### A target volume per atom among crystals that contain tantalum

Here we have 13 crystals that contain tantalum, and we want the one whose volume per atom is 12.2 Å³, give or take 0.3 Å³. The volume per atom of each candidate gets calculated with vdW-DF-cx in VASP, one after the other. Here is the mean atomic mass of each candidate, which is already known:

```
candidate,mean atomic mass (u)
TaRh6W (P4/mmm),122.78
TaMo (CsCl type),138.45
TaWN2 (P3m1),98.20
TaN (WC type),97.48
TaB2 (P6/mmm),67.52
TaMoN2 (P-6m2),76.23
Ta3VC4 (Pmmm),80.23
TaCrN2 (Imm2),65.24
TaAl6W (P4/mmm),65.84
TaInGe2O6 (P4/mmm),53.70
Ta8NiPt3 (P422),174.29
TaCo6W (P4/mmm),89.80
TaNbN2 (P-6m2),75.47
```

Earlier results for crystals that contain tantalum show that those with a higher mean atomic mass mostly have a larger volume per atom, so we use that to choose.

Starting with Ta3VC4, we get a volume per atom of 10.6 Å³. Below the target. Next is TaWN2, whose mean atomic mass is higher at 98.20 u, giving 12.3 Å³. This is the crystal that meets 12.2 Å³, and we stop.